Which value of the thickness of a film with (111) faces gives Cu3Pd (Cu3Au type) the required mean nearest-neighbour distance

Here is a search problem. For Cu3Pd (Cu3Au type), at which thickness of a film with (111) faces does the mean nearest-neighbour distance come to 2.5558 Å within 0.0010 Å? The runs use PBEsol in Quantum ESPRESSO. Only the settings 4.2, 6.3, 8.4 and 10.6 Å are open to us, so we work with these.

Run one is at 6.3 Å and yields 2.5462 Å.

Too low so far. To see which way the value moves, we make a second run at 8.4 Å, which gives 2.5506 Å.

Since the last change went the right way but not far enough, the next setting is 10.6 Å. It gives 2.5554 Å.

That is within the tolerance of the target, so no further runs are needed.

For reference, here are all the runs from this exercise, in the order they were carried out.

| thickness (Å) | mean nearest-neighbour distance (Å) |
|---|---|
| 6.3 | 2.5462 |
| 8.4 | 2.5506 |
| 10.6 | 2.5554 |